## Which of the crystals of space group Amm2 meets the density requirement

We search 17 crystals of space group Amm2 for a density of 8.915 g/cm³ within 0.300 g/cm³, running MACE-MPA-0 in MACE on one candidate after another.

The following table gives the mean atomic mass of every candidate.

```
candidate       mean atomic mass (u)
Fe2CoMo3B3                      54.5
AlGaIn2Sb4                     101.7
InAuSn                         143.5
SrPbBi4O8                       89.9
Pt3Ge3BC                       103.2
Sr2ZrPbO6                       57.0
Ga4Sb3As                        89.9
Al2Ga2In4SbAs7                  81.2
Mn3CuAu2Sn2                    107.5
Zr2HfGeO8                       46.8
Al4SiSnO10                      25.9
KLaTi2O6                        37.0
Na3TaNb2O9                      38.6
La2Ag3Pt3                      148.3
Ba2HfTiO6                       59.7
Al2In2AsP3                      56.4
In3Pt3BC                       119.1
```

Earlier results for crystals of space group Amm2 show that a higher mean atomic mass mostly goes with a higher density. This guides the choice of the next candidate. Starting with Sr2ZrPbO6, we obtain 6.123 g/cm³. To raise the value, we pick a crystal with a higher mean atomic mass, AlGaIn2Sb4 at 101.7 u. It gives 5.140 g/cm³. The result for AlGaIn2Sb4 moves away from the target, against the rule of thumb, so mean atomic mass is not the only factor. The search continues. To raise the value, we pick a crystal with a higher mean atomic mass, InAuSn at 143.5 u. It gives 9.330 g/cm³. The result exceeds the target. We move to a lower mean atomic mass and take In3Pt3BC (119.1 u), which yields 8.888 g/cm³. The result lies within the tolerance, so this is the crystal we look for, found after four runs.